We looked for a crystal with a density of 10.3 g/cm³, give or take 0.2 g/cm³, among 13 crystals that contain tellurium. Candidates were calculated one by one with PET-OMAD-S in UPET 0.3.1. We already have the mean atomic mass for all candidates, as shown here:

```
candidate          structure  mean atomic mass (u)
Ba2ZrTiTe6             P-3m1                117.94
SnTe             zinc blende                123.16
Rb2TeO3                 C2/m                 57.76
InGe2Sb3Te4Se4            Cm                103.69
Lu4TeSeC2                R3m                116.31
CaMg2Te3               P-3m1                 78.58
Na2Te           antifluorite                 57.86
Zn2CdTe3                P3m1                104.33
PdTe2              CdI2 type                120.54
Zn5CdTe2Se3S              Cm                 80.29
Pt4TeS3                I-42m                125.51
Ba2Ag2TeC              P-6m2                105.00
Li3VTe4                P-43m                 72.77
```

Among crystals that contain tellurium, a higher mean atomic mass has mostly gone with a higher density in earlier results, and the search uses that as a guide.

Starting with InGe2Sb3Te4Se4, we get 6.2 g/cm³.

The result is below the target, so the next candidate should have a higher mean atomic mass. Pt4TeS3, with 125.51 u, comes out at 10.3 g/cm³.

That matches the target of 10.3 g/cm³, so the search ends here.